The aim of this search is to identify, among 14 crystals that contain iodine, one whose formation energy equals -1.445 eV/atom to within 0.060 eV/atom. Each candidate was calculated individually with Quantum ESPRESSO 7.5 at the LDA level.

For reference, the values of mean nearest-neighbour distance obtained in earlier calculations are summarised below for all candidates.

| candidate | mean nearest-neighbour distance (Å) |
|---|---|
| Co2IBr3 (P-6m2) | 2.38 |
| Li4H3I (Pm-3m) | 2.46 |
| Cu2IBr3 (P-6m2) | 2.44 |
| LiICl2 (R-3m) | 2.31 |
| LiAlPI (R3m) | 2.39 |
| Ca2IBr3 (P-6m2) | 2.78 |
| Li4I3Br (Pm-3m) | 2.85 |
| CuSbI4 (P2/m) | 2.81 |
| Cu2IN (I-4m2) | 2.00 |
| Ca2PI (R-3m) | 2.91 |
| Ca4SiIBr3 (P-43m) | 2.90 |
| Zn4SiIBr3 (P-43m) | 2.63 |
| CsICl2 (R-3m) | 2.76 |
| Zn2IBr3 (P-6m2) | 2.52 |

Earlier results for crystals that contain iodine show that those with a larger mean nearest-neighbour distance mostly have a lower formation energy, and this trend was used to guide the choice of candidates.

For LiICl2, taken first, the result is -0.984 eV/atom. This is too high, so a crystal with a larger mean nearest-neighbour distance was chosen next: Zn2IBr3, with a mean nearest-neighbour distance of 2.52 Å. It gives -0.769 eV/atom. For Zn2IBr3, the value departs from the target instead of approaching it. The mean nearest-neighbour distance alone therefore does not account for the trend. As the result exceeds the target, we turned to Ca2IBr3, whose mean nearest-neighbour distance is larger (2.78 Å). The calculated value is -2.055 eV/atom. The last two results, connected by a straight line, point to a mean nearest-neighbour distance of around 2.66 Å. Of those remaining, Zn4SiIBr3 lies nearest at 2.63 Å and yields -0.137 eV/atom. A straight line through the last two results puts the target at a mean nearest-neighbour distance of about 2.73 Å. Of the remaining candidates, CsICl2 comes closest (2.76 Å), and it gives -1.451 eV/atom. Its value matches the target of -1.445 eV/atom within the tolerance, so this is the crystal being looked for.